Our task is to find the pressure at which SiC (P6_3mc) has a volume per atom of 9.953 Å³, within 0.030 Å³. We shall do this by running PET-MAD-S 1.6+D3(BJ) calculations in UPET. We are limited to a fixed set of settings here, namely 0, 4, 8 and 12 GPa, so no other values can be chosen.

Starting at 0 GPa, we obtain 10.247 Å³. At the moment the value is too high. It helps to recall that pressure lowers the volume per atom. Following this, we choose 8 GPa, and the result is 9.887 Å³.

Since the target falls between the values at 0 GPa and 8 GPa, the next run is at 4 GPa, in between. This gives 10.059 Å³. So no available setting is close enough. The target of 9.953 Å³ lies between the results of the neighbouring settings 4 GPa and 8 GPa, both outside the tolerance. We report 8 GPa as the closest, with 9.887 Å³, and note that a straight line between the two results reaches the target at about 6.5 GPa.